Searching among crystals of four elements for a given band gap

The task: find which of 8 crystals of four elements reaches a band gap of 7.663 eV, within 0.200 eV, calculating one candidate at a time with PBE in ABINIT 10.8.3. Known values of volume per atom from earlier calculations:

| candidate | structure | volume per atom (Å³) |
|---|---|---|
| Sr2ZrHfO6 | I4/m | 14.042 |
| ScInCdC2 | P-4m2 | 17.730 |
| SiGeN2O | Cc | 13.149 |
| Ti4ZnGaC2 | P-6m2 | 13.886 |
| CaLiAlF6 | P-31c | 12.118 |
| In4SbAsP2 | Cm | 29.550 |
| HfTiPb2O6 | P4/mmm | 13.456 |
| Na2YAuCl6 | Fm-3m | 30.248 |

Among crystals of four elements, a larger volume per atom mostly goes with lower values of band gap, according to earlier results. The search uses this.

The first candidate is ScInCdC2, with a band gap of 0.000 eV. The value is too low, so CaLiAlF6 is tried next for its smaller volume per atom of 12.118 Å³. It gives 7.646 eV. That meets the target of 7.663 eV, and the search stops after two runs.